**Adjusting biaxial strain in the (001) plane to reach a target minimum direct gap in Cs2NaInCl6 (Fm-3m)**

The aim of this series is to determine at which biaxial strain in the (001) plane the minimum direct gap of Cs2NaInCl6 (Fm-3m) reaches 4.548 eV, within 0.006 eV. Calculations with HSE06@PBE in GPAW 26.7.0 are used to answer this. The geometries were not relaxed in the present calculations. They had been relaxed earlier with PBEsol. Only the settings -1.6, -0.8, 0, +0.8 and +1.6 % are open to calculation in the present work.

The initial run was made at -0.8 % and produced 4.572 eV. To determine the direction of change, given that the value is too high, a second run was made at 0 %. It produced 4.560 eV. A linear estimate from the last two results places the target at about +0.80 %. The run was made at +0.8 %, the closest setting available, and yielded 4.530 eV. The search ends without a setting that satisfies the tolerance. The target of 4.548 eV falls between the results for the adjacent settings 0 % and +0.8 %, and both remain outside the tolerance. Of these, 0 % comes closest, giving 4.560 eV. A straight line between the two results would reach the target at about +0.32 %.

The following table records each of these runs in the sequence in which it was performed.

```
strain (%),minimum direct gap (eV)
-0.8,4.572
0,4.560
0.8,4.530
```